### Tuning the volume per atom of Zr3Al3C5 (P6_3/mmc) by biaxial strain in the (0001) plane

Search for the biaxial strain in the (0001) plane that brings the volume per atom of Zr3Al3C5 (P6_3/mmc) to 12.19 Å³, within 0.03 Å³. The values are calculated with PBEsol in the unnamed code. The set of possible settings is fixed. It consists of -1, 0, +1 and +2 %.

The search begins at +2 %, with a result of 12.37 Å³.

Because stretching a crystal usually gives it more volume and the current value is too high, the next setting to try is +1 %. This yields 12.19 Å³.

This lies within the tolerance. The search ends.